**Which pressure gives LaHfNO2 (Pmma) the mean nearest-neighbour distance we want?**

For LaHfNO2 (Pmma), which pressure gives a mean nearest-neighbour distance of 2.1214 Å, within 0.0020 Å? I find out by running r2SCAN calculations in VASP. I can only run the calculations at 0, 3, 6, 9 and 12 GPa, so the answer must be picked from these settings.

At 0 GPa, the first result is 2.1492 Å.

The current result is too high. I use the fact that pressure usually brings the atoms closer together to choose the side, and run 6 GPa. The result is 2.1311 Å.

A straight line through the last two runs reaches the target at about 9.2 GPa. The nearest setting available is 9 GPa, and it gives 2.1227 Å.

That is close enough to 2.1214 Å, and the search ends.